## Target minimum direct gap of ZnS (wurtzite) and the biaxial strain in the (0001) plane that yields it

Calculations with PBEsol in FLEUR determine at which biaxial strain in the (0001) plane the minimum direct gap of ZnS (wurtzite) comes to 2.159 eV within 0.004 eV. The available settings are limited to 0, +0.75, +1.5 and +2.25 %.

A first run at 0 % gives a value of 2.172 eV. Because the first run already sits at the end of the available range and its result is too high, the search continues on the one remaining side with +0.75 %, which yields 2.161 eV. The search therefore ends after two runs, since the result falls within the tolerance.